We want the share of Te replaced by Se at which InSbTe3 (single layer) has a lattice parameter a of 4.1676 Å, give or take 0.0080 Å, and find it with MACE-MPA-0 in MACE. The set of possible runs is fixed: 0, 33.3, 50, 83.3 and 100 %.

Starting at 83.3 %, the result is 4.0521 Å.

This is below the target. With only one point, the direction is not yet clear, so we try 33.3 % next, which gives 4.1622 Å.

That is within the tolerance, and the search is complete.